This section determines the strain along [110] under uniaxial stress for which CrWN (P4/nmm) attains a density of 13.32 g/cm³, to within 0.01 g/cm³, using PBEsol calculations in VASP 6.6.1. Only the settings -1, 0, +1 and +2 % are available for the runs.

The search begins at +2 %, where the result is 13.10 g/cm³. Stretching a crystal usually lowers its density, as is known from physics. With the current value too low, this fixes the side on which the next setting lies, and 0 % was therefore run. Its result was 13.25 g/cm³. The last two runs define a straight line that crosses the target at about -0.9 %. Of the available settings, -1 % is closest, and it yields 13.32 g/cm³. With this result the target of 13.32 g/cm³ is met within the tolerance, and the search ends.

The following table gathers the runs described above and gives them in the order in which they were done.

| strain (%) | density (g/cm³) |
|---|---|
| 2 | 13.10 |
| 0 | 13.25 |
| -1 | 13.32 |